Which of the crystals of four elements has the wanted Debye temperature

The task is to find, among 15 crystals of four elements, one whose Debye temperature equals 300.27 K within 20.00 K. Calculations with PBEsol in VASP 6.6.1 are done one candidate at a time. Earlier calculations give the volume per atom for every candidate. The following table lists them.

```
candidate          volume per atom (Å³)
LuScNi2Sb2 (R3m)                   19.0
ZrHfAsC (P3m1)                     15.8
ScAlGa2S6 (R3)                     18.4
SrGaGeH (P3m1)                     18.6
Ba2SbPO6 (Fm-3m)                   13.1
BaNbPO2 (P4/mmm)                   16.9
AlAgAs2P2 (C2)                     20.4
Li3NbTeS3 (R3m)                    28.5
Cs2NaYCl6 (Fm-3m)                  30.3
Ti2GeSnO8 (Immm)                   10.6
Y2VPO8 (I-4m2)                     12.5
GaCu2BiO4 (P-3m1)                  13.6
Rb2NbSbO6 (Fm-3m)                  13.0
MgGeSnS3 (P3m1)                    20.3
Ca2MgAsN (P4/mmm)                  18.9
```

Earlier results for crystals of four elements show a pattern. Those with a larger volume per atom mostly have a lower Debye temperature. This guides the choice of candidates. We begin with Cs2NaYCl6. The result is 199.48 K. The result lies below the target. We therefore turn to a crystal with a smaller volume per atom: Li3NbTeS3, at 28.5 Å³. Its value is 166.41 K. Contrary to the guide, Li3NbTeS3 took us further from the target. Evidently the volume per atom does not decide everything. We go on. Since that is too low, we choose AlAgAs2P2, with a smaller volume per atom of 20.4 Å³, and obtain 295.93 K. This is the crystal we were looking for.